## A search over biaxial strain in the (010) plane for a given strain normal to the plane in Ti3GeO8 (Cmmm)

We want to find the biaxial strain in the (010) plane at which Ti3GeO8 (Cmmm) has a strain normal to the plane of 0.82 %, within 0.08 %. The runs are done with PBE, using VASP 6.6.1. The calculations are limited to a fixed set of settings, namely -2.4, -1.2, +1.2 and +2.4 %, and no values in between are available.

At +2.4 %, the starting point, the result is -0.78 %.

The value so far is too low. Since a crystal that is stretched in a plane usually gets thinner across it, the next setting should lie on the side this indicates, and so we take -1.2 %, which gives 0.41 %.

Treating the last two runs as lying on a straight line, the target falls at about -2.4 %. At -2.4 %, the nearest available setting, we find 0.83 %.

With this the target of 0.82 % is reached within the tolerance, and the search ends after three runs.